What share of S replaced by Se puts the density of Zr3HfS8 (C222) at 4.988 g/cm³? Within 0.080 g/cm³ is good enough. We try settings one by one with GFN1-xTB in tblite 0.8.0. We can't pick any setting we like. We can run at 0, 25, 50, 87.5 and 100 %, and only there.

Let's begin at 0 %. We get 4.058 g/cm³.

The first run used the extreme setting. Its value came out too low. That leaves one direction. We try 50 % and get 4.964 g/cm³.

This one is within the tolerance. So we are finished. It took two runs.